# Which of the crystals of space group P-6m2 has the required maximum zone-centre phonon frequency without LO shift

Given 11 crystals of space group P-6m2, we look for one whose maximum zone-centre phonon frequency without LO shift equals 526 cm⁻¹ within 20 cm⁻¹, calculating candidates one by one with PBEsol in VASP. From earlier calculations, the candidates have the following bulk modulus:

| candidate | bulk modulus (GPa) |
|---|---|
| LaMg2Te3F | 60.4 |
| BaAlSn | 41.2 |
| CsZnSb | 26.8 |
| ScInN2 | 157.8 |
| SiSn | 61.5 |
| MgZnO2 | 144.1 |
| Ba2AuPtAs2 | 64.9 |
| BaAgAs | 52.9 |
| ScGaIn2O6 | 174.1 |
| BaLiBi | 28.7 |
| TiNbC2 | 230.9 |

Among crystals of space group P-6m2, a higher bulk modulus mostly goes with a higher maximum zone-centre phonon frequency without LO shift, according to earlier results. The search uses this rule.

Start with Ba2AuPtAs2. The result is 184 cm⁻¹. This is too low, so a crystal with a higher bulk modulus is tried next: ScGaIn2O6, whose bulk modulus is 174.1 GPa. It gives 645 cm⁻¹. A linear estimate based on the last two runs points to a bulk modulus of about 145.9 GPa. MgZnO2, at 144.1 GPa, is the nearest remaining choice and gives 507 cm⁻¹. This is the required crystal. The search took three runs.